Here the mean nearest-neighbour distance of GaAlP2 (P3m1) should come out at 2.3675 Å, within 0.0006 Å. The unknown is the strain along [11-20] under uniaxial stress. We search for it with PBE+D3 runs in GPAW. Runs are only possible at -1.5, -0.75, 0, +0.75 and +1.5 %.

The first run is at +1.5 %. It gives 2.3784 Å. The current value is too high. It is known that stretching a crystal usually moves its atoms apart. This points towards +0.75 %, which gives 2.3780 Å. Right direction, too small a step. The next run is at 0 %, further on, and gives 2.3776 Å. That step went the right way but not far enough. We go further, to -0.75 %. This gives 2.3727 Å. A linear estimate from the last two points puts the target near -1.55 %. We run at -1.5 %, the closest setting on offer, and get 2.3674 Å. The result falls within the tolerance. No further runs are needed.